At which pressure does AlCo (CsCl type) have a density of 6.649 g/cm³? A deviation of up to 0.010 g/cm³ is accepted. The search uses revTPSS calculations run in VASP. No runs can be made at settings other than 0, 2.5, 5 and 10 GPa.

Run 1: 0 GPa. Result: 6.352 g/cm³. The current value is too low. It is known that pressure raises the density. The next setting is chosen on that basis. The run uses 2.5 GPa. It gives 6.431 g/cm³. A linear estimate from the last two runs gives about 9.4 GPa. The closest setting available is 10 GPa. The run there gives 6.651 g/cm³. The tolerance is met. The search concludes with three runs in total.